**Worked example: the strain along [110] under uniaxial stress at which AlAs (zinc blende) reaches a given uniaxial stress**

At what strain along [110] under uniaxial stress does the uniaxial stress of AlAs (zinc blende) reach 2.4 GPa, to within 0.3 GPa? We answer this with calculations using SevenNet-l3i5 in SevenNet. The settings at which a run can be made are -3, -1.5, +1.5 and +3 %, and none besides.

We begin at -1.5 % and obtain -1.3 GPa. As the current value is too low and more stretching needs more tensile stress, the search moves to +1.5 %. This gives 1.3 GPa.

Drawing a straight line through the two most recent results, we expect the target near +2.8 %. We therefore run at +3 %, the closest setting to hand, and obtain 2.5 GPa. This lies within the tolerance, so we are finished after three runs.

For reference, the following table gathers every run made in this exercise, in the order performed.

| strain (%) | uniaxial stress (GPa) |
|---|---|
| -1.5 | -1.3 |
| 1.5 | 1.3 |
| 3 | 2.5 |